**Adjusting biaxial strain in the (001) plane to reach a target volume per atom for GeSnSeS3 (Ima2)**

The task is to find the biaxial strain in the (001) plane at which GeSnSeS3 (Ima2) has a volume per atom of 22.617 Å³, to within 0.080 Å³. I use r2SCAN in VASP for the runs. The available settings are -1.5, 0, +1.5 and +3 %. I cannot run the calculation at any other value.

Starting at −1.5 %, I get 22.105 Å³. The value so far is too low. Since stretching a crystal usually gives it more volume, I moved to +1.5 %, which gave 23.152 Å³. Drawing a straight line through the last two points, I expect the target at about 0.0 %. The run at 0 %, the nearest setting, gives 22.615 Å³. With that, the target is met and no further runs are needed.